The task is to determine the thickness of a film with (010) faces at which the band gap of MgGeN2 (Pna2_1) reaches 2.047 eV, within 0.010 eV. This is addressed by calculations with LDA in CP2K 2026.2. The calculations were performed on structures that had been relaxed beforehand with PBE. Only the following settings can be evaluated: 6.7, 10, 13.3 and 16.6 Å.

A first calculation at 16.6 Å yields 2.081 eV.

The first run used the setting at one end of the available range, and its result was too high. Only settings on one side therefore remain, and the next run uses 13.3 Å. It gives 2.050 eV.

This satisfies the tolerance, and the search is concluded.